At which strain along [0001] under uniaxial stress does MgZnSiGeO6 (R3) have a volume per atom of 9.543 Å³, within 0.005 Å³? To be answered by rigid-ion Morse calculations in LAMMPS. Runs are available only at -0.5, 0, +0.5 and +1 %.

At 0 %: 9.478 Å³. +1 % was chosen next because stretching a crystal usually gives it more volume and the value so far is too low. It gives 9.542 Å³. The result is close enough to 9.543 Å³. Search ends.